# Screening of crystals that contain titanium for a specified effective hole mass

The aim was to find, among 8 crystals that contain titanium, a crystal whose effective hole mass equals 0.47 mₑ to within 0.02 mₑ. Each candidate was calculated in turn using r2SCAN in VASP. The crystal structures used in these calculations had previously been relaxed with PBE+D3(BJ). The minimum direct gap of each candidate, as obtained in earlier calculations, appears in the table below.

| candidate | minimum direct gap (eV) |
|---|---|
| TiPtS4 (P2/m) | 0.539 |
| TiSn4SeS9 (P3m1) | 0.539 |
| HfTiI8 (P2) | 1.329 |
| TiSnS4 (P3m1) | 0.832 |
| TiSn3Se5S3 (P3m1) | 0.586 |
| Hf2TiSnS8 (Cm) | 0.829 |
| TiSn2S6 (C2/m) | 0.726 |
| ZrTiN2Cl2 (P2/m) | 1.892 |

The selection relied on a trend seen in earlier results for crystals that contain titanium, in which a larger minimum direct gap usually accompanies a larger effective hole mass.

TiSn2S6 was calculated first, with an effective hole mass of 0.51 mₑ.

With the result above the target, the search moved to TiSn3Se5S3, whose minimum direct gap is smaller at 0.586 eV, and obtained 0.91 mₑ.

Against expectation, TiSn3Se5S3 took the value further from the target. The minimum direct gap therefore does not determine the outcome on its own, and the search proceeded. To lower the value, a candidate with a smaller minimum direct gap was selected. TiPtS4, with 0.539 eV, gave 0.48 mₑ.

This crystal thus satisfies the target of 0.47 mₑ and concludes the search.